# A search of films with (001) faces that contain silver for a given surface energy

The question to be answered is which of 14 films with (001) faces that contain silver has a surface energy of 2.42 J/m², within 0.09 J/m². The surface energy is calculated for one candidate at a time with r2SCAN in the unnamed code. The following values of the mean nearest-neighbour distance are available from earlier calculations.

| candidate | crystal structure | film | mean nearest-neighbour distance (Å) |
|---|---|---|---|
| LiAgF4(001) | P2_1/c | 4.0 Å | 1.874 |
| Ag2CO3(001) | P2_1/m | 14.8 Å | 1.576 |
| Cu2AgSn(001) | Cmcm | 8.8 Å | 2.676 |
| Al5Ag(001) | P2/m | 6.9 Å | 2.833 |
| Ag(001) | fcc | 10.1 Å | 2.877 |
| Ag2SO3(001) | P2_1/c | 14.1 Å | 1.772 |
| KAgSiO3(001) | C2/c | 7.5 Å | 1.876 |
| Zr2Ag(001) | I4/mmm | 17.9 Å | 3.004 |
| Al3Ag(001) | P2/c | 12.1 Å | 2.801 |
| CuAgSn(001) | I4/mmm | 12.8 Å | 2.701 |
| AgIO4(001) | I4_1/a | 8.8 Å | 1.901 |
| ZrAg(001) | P4/nmm | 19.6 Å | 2.897 |
| AlAg8(001) | I4/mmm | 4.1 Å | 2.774 |
| AgCl(001) | rock salt | 22.2 Å | 2.755 |

Among films with (001) faces that contain silver, a larger mean nearest-neighbour distance has mostly been found to go with a higher surface energy. The choice of candidates is guided accordingly.

The first candidate chosen is Ag2SO3(001). Its surface energy is calculated as 0.38 J/m².

Since the result falls short of the target, the next candidate should have a larger mean nearest-neighbour distance. ZrAg(001) is chosen (2.897 Å), and 2.49 J/m² is obtained.

The crystal sought has thus been found, after two runs.